Matching a wanted Grüneisen parameter within crystals with the Heusler structure that contain ruthenium

Which of 9 crystals with the Heusler structure that contain ruthenium has a Grüneisen parameter of 2.035, within 0.020? The Grüneisen parameter is calculated with PBEsol in Quantum ESPRESSO, one candidate at a time. The following table lists the Debye temperature of the candidates. All values come from earlier calculations.

```
candidate  elastic Debye temperature (K)
LiAl2Ru                            501.4
NbAlRu2                            502.4
Al2NiRu                            516.6
Ga2IrRu                            395.6
LiIn2Ru                            306.1
AlRu2Mo                            437.9
TiNbRu2                            378.3
AlGaRu2                            483.6
TaGaRu2                            429.8
```

Among crystals with the Heusler structure that contain ruthenium, earlier results link a higher Debye temperature to a smaller Grüneisen parameter in most cases. This guides the search.

1. AlRu2Mo is calculated first. It gives 2.235.
2. The value exceeds the target. A higher Debye temperature is called for. LiAl2Ru has 501.4 K and gives 1.534.
3. The value falls short of the target. A lower Debye temperature is called for. AlGaRu2 has 483.6 K and gives 2.036.

This is the crystal that was sought.